This entry searches 11 crystals that contain silicon for a formation energy of -0.70 eV/atom, allowing a deviation of 0.10 eV/atom. Each candidate is calculated separately with PBE+U in VASP 6.6.1. The table below gives, for each candidate, the volume per atom obtained in earlier calculations.

```
candidate             volume per atom (Å³)
Na2CrSiO5 (Pmmn)                     12.05
Gd2Lu3Si3 (P6_3/mcm)                 24.04
SrCrSi2O7 (Cmcm)                     12.85
BaEuSi4As4 (P4_2mc)                  25.00
Eu2GaOs5Si8 (I4/mmm)                 15.59
Cr2CdSi2O8 (P-3c1)                   13.82
GdPt3Si (P4/nmm)                     18.88
Li2VSiO5 (P4/nmm)                    10.36
Rb2Co2Si2O7 (P-31m)                  12.26
EuMnSi2O6 (C2/c)                     12.56
PrEu4Si2Ge (I4/mcm)                  29.96
```

Among crystals that contain silicon, a larger volume per atom has generally gone together with a higher formation energy in earlier results, and the search makes use of this.

The search begins with SrCrSi2O7. Its formation energy is calculated to be -2.94 eV/atom. Being too low, this result points to a crystal with a larger volume per atom. The choice falls on BaEuSi4As4 (25.00 Å³), which yields -0.50 eV/atom. The last two results, joined by a straight line, suggest a volume per atom of about 24.00 Å³. Among the candidates not yet calculated, Gd2Lu3Si3 (24.04 Å³) is closest. It gives -0.64 eV/atom. This value agrees with the target of -0.70 eV/atom within the tolerance, so this crystal is the one sought.